The question is which of 10 crystals that contain carbon has an elastic constant C13 of 55.49 GPa within 7.00 GPa. To answer it, we calculate the elastic constant C13 with PET-OMAD-S in UPET 0.3.1, taking the candidates one by one. From earlier calculations we already know the formation energy of each candidate, as listed in the following table.

| candidate | structure | formation energy (eV/atom) |
|---|---|---|
| NbW2CN2 | P-6m2 | -0.6978 |
| GeSn2Pb4C | P-4m2 | 0.6567 |
| Cs2PtC2 | P-3m1 | -0.0486 |
| Si3Ge2SnC2 | P3m1 | 0.3378 |
| Ti2MoCN2 | P3m1 | -1.2156 |
| HfTi5CN5 | P3m1 | -1.7892 |
| SrAl2C2 | P-3m1 | -0.1232 |
| ZrVCN | R3m | -1.1049 |
| NbW2CN2 | P3m1 | -0.5740 |
| HfSi5C6 | R3 | -0.1552 |

Among crystals that contain carbon, a higher formation energy has mostly gone together with a lower elastic constant C13 in earlier results. We use this trend to decide which candidate to try next.

We start with Ti2MoCN2, whose elastic constant C13 comes out as 199.08 GPa. Since the result is too high, Si3Ge2SnC2 comes next. Its formation energy of 0.3378 eV/atom is higher. The calculation gives 60.37 GPa. This crystal thus meets the target of 55.49 GPa within the tolerance, and the search is complete after two runs.